This search looks for the share of Cd replaced by Bi at which the lattice parameter a of Cd2Sn2Sb3P (C2) equals 13.896 Å, with a tolerance of 0.004 Å. The calculations are done with LDA in CP2K 2026.2. The accessible settings are limited to 0, 8.33, 12.5 and 25 %.

Run one is made at 12.5 % and gives 13.822 Å. A second point is needed, as the first is too low and says nothing about the trend. At 8.33 % the value is 13.818 Å. That step moved away from the target, so the search turns to 25 %, on the opposite side. The result is 13.898 Å. This is within the tolerance, and the search ends.